### Reaching a wanted minimum direct gap in K2S (antifluorite) by adjusting the thickness of a film with (111) faces

We now ask at which thickness of a film with (111) faces the minimum direct gap of K2S (antifluorite) reaches 2.645 eV, to within 0.007 eV, and we answer this with calculations using r2SCAN in VASP 6.6.1. In answering this, we are restricted to the settings at which a run can be made, namely 4.3, 8.6, 12.9 and 17.2 Å.

We begin at 4.3 Å, where the calculation yields 2.505 eV. The first run was made at one end of the range of settings, and its value came out too low. Only settings on one side of it are left to try, so we turn next to 12.9 Å, which gives 2.646 eV. This meets the target of 2.645 eV within the tolerance, which brings the search to an end.